# Ca2MgZn3O6 (R3): density against biaxial strain in the (0001) plane

This section determines, by PBE calculations in VASP 6.6.1, the biaxial strain in the (0001) plane that brings the density of Ca2MgZn3O6 (R3) to 3.96 g/cm³ within 0.01 g/cm³. Runs can be performed at -3, -2, -1 and 0 %, and at no other setting.

A first calculation at 0 % returns 3.93 g/cm³. Present result: too low. Relevant relation: stretching a crystal usually lowers its density. Next setting: -2 %. Result at -2 %: 4.01 g/cm³. A straight line through the last two runs reaches the target at about -0.7 %. The nearest available setting is -1 %, which gives 3.97 g/cm³. The tolerance is met, and no further runs are needed. The search took three runs.